## Setting the volume per atom of ZrHfNi8As4 (Cmmm) through the biaxial strain in the (100) plane

At what biaxial strain in the (100) plane does ZrHfNi8As4 (Cmmm) reach a volume per atom of 12.840 Å³, to within 0.030 Å³? I run r2SCAN calculations in VASP to answer that. Keep in mind that the setup allows -2, -1, 0, +1 and +2 % and nothing else.

Starting at −1 %, I get a value of 12.959 Å³. At this point the result is too high, and stretching a crystal usually gives it more volume. That points to −2 %, and the run there gives 12.844 Å³. That result is close enough to 12.840 Å³, and the search ends after two runs.